## Crystals that contain zinc: identification of a crystal with a target Young's modulus

Target: a Young's modulus of 100.0 GPa, within 3.0 GPa. Candidates: 9 crystals that contain zinc. Method: PET-MAD-S 1.6 in UPET, one candidate per run. Values of mean nearest-neighbour distance for each candidate, from earlier calculations, are listed below.

```
candidate     structure  mean nearest-neighbour distance (Å)
RbK3ZnP2            R3m                               2.8624
ZnHg4Se5          I-4m2                               2.6199
ZnAg2SnSe3S          Cm                               2.4529
ZnHgTeSe           Pmm2                               2.5851
Mg2Zn2TeSeS2         P1                               2.4325
ZnCdSi2As4          I-4                               2.4110
Mg2Zn3Te4S           Cm                               2.5589
ZnSiAsP             R3m                               2.3238
Cs6ZnSnS6            Cm                               2.8049
```

Earlier results show that Young's moduli of crystals that contain zinc mostly fall as their mean nearest-neighbour distances rise. The choice of candidates follows this. The search starts with Mg2Zn2TeSeS2, which gives 57.0 GPa. Too low. Moving to a smaller mean nearest-neighbour distance, the next run is ZnSiAsP (mean nearest-neighbour distance 2.3238 Å), with a result of 98.8 GPa. This meets the target of 100.0 GPa, so the search ends with this crystal after two runs.